The task is to find which of 10 crystals that contain silver has a mean nearest-neighbour distance of 2.729 Å, within 0.030 Å. The mean nearest-neighbour distance is calculated for one candidate at a time with PET-OMat-S in UPET 0.3.1. The table below lists the mean atomic mass of each candidate, which is already known.

```
candidate,mean atomic mass (u)
Li3Be4AgP4 (I4mm),24.1
Zn4Ni3Ag (Cmmm),68.2
Ag4WMoO8 (F-43m),59.9
Cu3Ag3N2 (P-4m2),67.8
Ag3Pd (Cmmm),107.5
GaAgTe2 (P-42_1m),108.2
Ti2CuAg (P4mm),66.8
In2NiAg (C2/m),99.1
RbIn6Ag4 (P-6m2),109.6
TiCuAg2 (P3m1),81.8
```

To choose the next candidate, the workflow relies on earlier results for crystals that contain silver: in these, a higher mean atomic mass mostly comes with a larger mean nearest-neighbour distance.

We start with Zn4Ni3Ag, which gives 2.549 Å. Since the value is too low, we pick TiCuAg2, whose mean atomic mass is higher at 81.8 u. The calculation gives 2.738 Å. That settles it after two runs: this crystal is the one we were looking for.